We calculate the substitution energy of 13 nitrogen-doped crystals one after another, with PBEsol in the unnamed plane-wave code, until one lands within 0.3 eV of 3.4 eV.

From earlier calculations, the candidates have the following changes in volume per atom:

| candidate | crystal structure | defect | change in volume (%) |
|---|---|---|---|
| Si2Ge2SnC | Cm | N-doped, cell of 36 atoms | −0.2 |
| Mo2C | P-31m | N-doped, cell of 27 atoms | −0.3 |
| BaTiO3 | Pmm2 | N-doped, +0.8% biaxial strain in the (100) plane, cell of 40 atoms | 0.4 |
| NbWSi2C4 | P3m1 | N-doped, cell of 32 atoms | −0.6 |
| Ba2TiNbO6 | P4/mmm | N-doped, cell of 30 atoms | 0.6 |
| ZrSiC2 | P3m1 | N-doped, cell of 48 atoms | −0.4 |
| GdTaO4 | C2/c | N-doped, cell of 24 atoms | 0.7 |
| CaCu2O3 | Pmmn | N-doped, cell of 48 atoms | 0.3 |
| TiSiC2 | P3m1 | N-doped, cell of 48 atoms | −0.5 |
| CuPb2TeO6 | I4/m | N-doped, cell of 50 atoms | 0.7 |
| Y2CO | R-3m | N-doped, cell of 28 atoms | 0.2 |
| Ba3SrMo4O16 | P1 | N-doped, cell of 48 atoms | 0.2 |
| ZrH2 | I4/mmm | N-doped, cell of 48 atoms | 1.9 |

The choice follows a trend seen in earlier results for nitrogen-doped crystals. Those with a larger change in volume per atom mostly have a higher substitution energy.

We start with N-doped Mo2C. Its substitution energy comes out as −0.8 eV. Since the value is too low, we choose N-doped Ba2TiNbO6, whose change in volume per atom is larger at 0.6 %. Its result is 3.4 eV. The result matches the target of 3.4 eV within the tolerance. This is the crystal the search looks for.